This section searches 13 crystals that contain zinc for a minimum direct gap of 0.46 eV, with a tolerance of 0.08 eV. The calculations use WC in GPAW and proceed candidate by candidate.

Earlier calculations give the mean nearest-neighbour distance of every candidate. These values are collected in the following table.

```
candidate      structure  mean nearest-neighbour distance (Å)
ZnAl2S4           spinel                               2.3433
ZnTe              P6_422                               2.6601
Mg3Zn3Se2S4         P3m1                               2.3911
ZnTe         zinc blende                               2.6231
ZnSiP2             I-42d                               2.2796
ZnHgS2            P6_3mc                               2.3779
ZnCdSe2            P-4m2                               2.4969
ZnCdSe2              R3m                               2.4876
Zn3CdS4             P3m1                               2.3387
ZnCO3               R-3c                               1.4521
Mg2ZnCdO4         P4/mmm                               2.1984
ZnS2                Pa-3                               2.2186
ZnAlInTe2S2           C2                               2.4169
```

Among crystals that contain zinc, a larger mean nearest-neighbour distance has in earlier results mostly gone together with a smaller minimum direct gap. The search draws on this tendency. The search starts with ZnAlInTe2S2. The result is 0.94 eV. The result exceeds the target. We therefore turn to ZnCdSe2 (P-4m2), whose mean nearest-neighbour distance of 2.4969 Å is larger. Its value is 0.70 eV. The last two results define a straight line. It reaches the target at a mean nearest-neighbour distance of roughly 2.5769 Å, so ZnTe (zinc blende), at 2.6231 Å, is next. Its value is 1.24 eV. The result for ZnTe (zinc blende) moved away from the target, against the rule of thumb. The mean nearest-neighbour distance is evidently not all that counts. The search continues. The next candidate, ZnTe (P6_422), has a larger mean nearest-neighbour distance of 2.6601 Å, since the last result was too high. It gives 0.46 eV. With this result the target is met within the tolerance. This crystal is the answer, and the search took four runs.